**A set electron affinity sought among films with (11-20) faces**

The question was which of 11 films with (11-20) faces came to an electron affinity of 2.029 eV, within 0.080 eV. Candidates were calculated one after the other with r2SCAN in VASP.

Earlier calculations had given the band gap for every candidate. These values are listed below.

| candidate | crystal structure | film | band gap (eV) |
|---|---|---|---|
| Al2InSb3(11-20) | P3m1 | 8.9 Å | 1.1 |
| Y2ScAlO6(11-20) | P-6m2 | 3.5 Å | 4.1 |
| MgCdSe2(11-20) | R3m | 10.8 Å | 2.3 |
| NaLuS2(11-20) | R-3m | 3.9 Å | 3.6 |
| MgO(11-20) | wurtzite | 8.3 Å | 3.7 |
| Si3Ge(11-20) | R3m | 7.8 Å, H-capped | 1.4 |
| Al3InBAs5(11-20) | R3m | 3.9 Å | 1.8 |
| AlBSb2(11-20) | R3m | 4.0 Å | 1.3 |
| MgZn4SeS4(11-20) | R3m | 3.9 Å | 3.2 |
| MgSe(11-20) | wurtzite | 8.4 Å | 3.5 |
| SiC(11-20) | wurtzite | 9.2 Å, H-capped | 3.2 |

Previous results for films with (11-20) faces had shown that the electron affinity was mostly smaller where the band gap was larger. This was used to pick candidates.

1. A first calculation on Si3Ge(11-20) gave an electron affinity of 3.374 eV.
2. To bring the value down toward the target, a larger band gap was tried: MgZn4SeS4(11-20), at 3.2 eV, which gave 3.014 eV.
3. Since the value was too high, the next candidate needed a larger band gap. MgO(11-20), at 3.7 eV, was run and gave 2.121 eV.
4. Too high, so a crystal with a larger band gap was taken next: Y2ScAlO6(11-20) (band gap 4.1 eV). It gave 2.033 eV.

The value fell within the tolerance, so the search ended with this crystal.